Calculations with PBEsol in Quantum ESPRESSO are used to find, among 11 films with (100) faces that contain platinum, one whose maximum atomic spin moment is 2.04 μB within 0.09 μB. Candidates are taken one at a time. For each candidate, the density of states near the Fermi level is already known from previous calculations and is tabulated below.

| candidate | crystal structure | film | DOS within 0.2 eV of the Fermi level (states/eV per atom) |
|---|---|---|---|
| VPt3(100) | I4/mmm | 7.7 Å | 1.131 |
| Ni5Pt(100) | C2/m | 12.2 Å | 1.693 |
| Co2NiPt3(100) | C2/m | 19.6 Å | 1.187 |
| Co2PtIr(100) | I-4m2 | 5.5 Å | 1.724 |
| CoNiPt(100) | P4/nmm | 5.3 Å | 1.421 |
| AlCoPt(100) | I4mm | 6.9 Å | 0.834 |
| FeCoPt(100) | Imm2 | 5.3 Å | 1.054 |
| Ni6Pt(100) | C2/m | 15.0 Å | 1.650 |
| Fe3Ni2Pt(100) | Pmma | 5.5 Å | 1.004 |
| Ni3PdPt(100) | – | 7 Å, Pt at the surface | 1.741 |
| Ni3PdPt2(100) | – | 8 Å, Pt at the surface | 1.495 |

Among films with (100) faces that contain platinum, a higher density of states near the Fermi level has mostly gone with a smaller maximum atomic spin moment in earlier results, and the choice of candidates is guided by this. The search starts with Co2PtIr(100), which gives 1.91 μB. That falls short, so the next candidate is Ni5Pt(100), with a lower density of states near the Fermi level of 1.693 states/eV per atom. The calculation gives 0.82 μB. The value for Ni5Pt(100) departs from the target, contrary to expectation from its density of states near the Fermi level. Other factors play a part, and the search proceeds. Since the result falls short of the target, Co2NiPt3(100) is chosen next for its lower density of states near the Fermi level of 1.187 states/eV per atom. Its value is 2.05 μB. The crystal sought has therefore been found, after three runs.